Among 11 crystals of space group Cm, which one reaches an effective hole mass of 0.572 mₑ, to within 0.080 mₑ? Candidates are calculated one by one with LDA in GPAW 26.7.0. The following table shows the band gap of the candidates, as obtained in earlier calculations.

```
candidate,band gap (eV)
Mg6SbAs3,0.59
K4I2BrCl,3.79
Ge5Te4S,0.41
ZrTi2GeO8,2.55
TaVSb2O10,1.11
Zn5CdTeSe3S2,0.61
Na2In2Se3S,1.01
Zn4TeSe3,0.81
Ca2Mg3CdSb4,0.54
Ba2Mg4Bi3As,0.55
Mg6Te3SeS2,1.99
```

For crystals of space group Cm, earlier results suggest that a larger band gap mostly goes with a larger effective hole mass, and the choice of candidates follows this.

First candidate: Ge5Te4S, with an effective hole mass of 0.060 mₑ. That is too low, so the next candidate should have a larger band gap: TaVSb2O10, with 1.11 eV. It gives 2.125 mₑ. A linear estimate from the last two results gives a band gap of about 0.58 eV. The closest remaining candidate is Mg6SbAs3 (0.59 eV). Its result is 0.160 mₑ. The last two results, on a straight line, call for a band gap near 0.70 eV. Zn5CdTeSe3S2 comes closest with 0.61 eV and gives 0.242 mₑ. Since the value is too low, a larger band gap is needed. Na2In2Se3S has 1.01 eV and gives 0.614 mₑ. That matches the target of 0.572 mₑ, and the search stops after five runs.